Aim: find the biaxial strain in the (001) plane at which the volume per atom of CaPd2As2 (I4/mmm) reaches 18.421 Å³, within 0.040 Å³. Calculations with rSCAN in VASP 6.6.1 answer this. Runs are possible only at -4.5, -3, -1.5 and 0 %.

Start at -4.5 %. The run gives 18.184 Å³. The value is too low. We know that stretching a crystal usually gives it more volume. So we move to -3 %. The result is 18.403 Å³. This lies within the tolerance. The search is complete after two runs.